Matching a wanted lattice parameter c for TiSi3C4 (P3m1) by adjusting the pressure

We want the pressure at which TiSi3C4 (P3m1) has a lattice parameter c of 20.59 Å, to within 0.01 Å. The runs use PBEsol in ABINIT. The available settings are 0, 1.5, 3 and 4.5 GPa. There are no runs at any other setting.

The first run is at 0 GPa and gives 20.73 Å. The value so far is too high. Since pressure usually shortens the lattice parameters, the next setting to try is 3 GPa, on the side that this points to. It gives 20.64 Å. On a straight line through the last two results, the target sits at about 4.7 GPa. At 4.5 GPa, the nearest setting, we get 20.59 Å. Inside the tolerance. The search finishes after three runs.